## Tuning the lattice parameter b of BiSb3Te4Se2 (Imm2) by pressure

For BiSb3Te4Se2 (Imm2), we want the pressure at which its lattice parameter b equals 6.3316 Å within 0.0040 Å. Runs with r2SCAN in VASP settle this. Only the settings 0, 0.5, 1 and 1.5 GPa were available for the calculations.

Our first run is at 0 GPa, and it comes out at 6.3929 Å.

The value so far is too high. Since pressure usually shortens the lattice parameters, the next setting should lie on the side that corrects this, so we try 0.5 GPa, which gives 6.3647 Å.

Going by a straight line through the last two runs, the target lies at about 1.09 GPa. So the next run is at 1 GPa, the nearest possible setting, which gives 6.3340 Å.

The result is within the tolerance, so the search is complete after three runs in total.